A search among crystals of space group P-4m2 for a chosen band gap

Of 12 crystals of space group P-4m2, the aim was to identify one with a band gap of 0.244 eV, to within 0.040 eV. The band gap was obtained with LDA in GPAW 26.7.0, candidate by candidate. The structures used here had previously been relaxed with PBEsol.

The search made use of the mean atomic mass, known for every candidate, as listed in the following table.

| candidate | mean atomic mass (u) |
|---|---|
| Cu2IBr | 83.47 |
| RbTiCuN2 | 44.98 |
| GaInBi2 | 150.63 |
| Cr3Fe3Ni2P2 | 50.29 |
| Zr2FeBiTe2 | 117.08 |
| Rb2Ge2Br3Cl3 | 66.23 |
| Ni2NCl | 41.71 |
| Zr3TiO8 | 37.46 |
| NbBiO4 | 60.98 |
| Zr3GeO8 | 39.52 |
| Tl2Ge2Br3Cl3 | 90.01 |
| Cs2Ge2Br3Cl3 | 75.71 |

In selecting candidates, I relied on the trend found earlier for crystals of space group P-4m2: those with a higher mean atomic mass mostly showed a smaller band gap.

The calculation for GaInBi2, the first candidate, gave 0.000 eV. To bring the value up, the search moved to a lower mean atomic mass: Zr2FeBiTe2, with 117.08 u, gave 0.000 eV. The result was too low. A candidate with a lower mean atomic mass was therefore chosen, Tl2Ge2Br3Cl3 at 90.01 u, and it gave 0.251 eV. The search therefore ended with this crystal, which came within the tolerance of the target.